The task is to find, among 11 crystals of space group I-4, a crystal with a volume per atom of 17.537 Å³ within 0.500 Å³. We use LDA in GPAW 26.7.0 and treat the candidates one by one.

Each candidate comes with a known mean atomic mass, listed here.

\begin{tabular}{lr}
\hline
candidate & mean atomic mass (u) \\
\hline
ZnAl2Se4 & 62.18 \\
YInAg2Se4 & 91.92 \\
AlInCdSe4 & 81.44 \\
ZnGa2Se4 & 74.39 \\
Be2SiSnN4 & 27.61 \\
AlCuHg2Se4 & 100.95 \\
ZnIn2Se4 & 87.27 \\
In2HgTe4 & 134.38 \\
AlPO4 & 20.33 \\
ZnAlBS4 & 33.06 \\
ZnCdGe2P4 & 55.87 \\
\hline
\end{tabular}

Earlier calculations on crystals of space group I-4 reveal a trend: the crystals with a higher mean atomic mass mostly show a larger volume per atom as well. The search follows this trend.

For ZnAl2Se4, our first candidate, the calculation yields 22.748 Å³. Too high a value calls for a lower mean atomic mass. With 33.06 u, ZnAlBS4 fits, and its calculation yields 17.784 Å³. This crystal matches the target 17.537 Å³ and ends the search after two runs.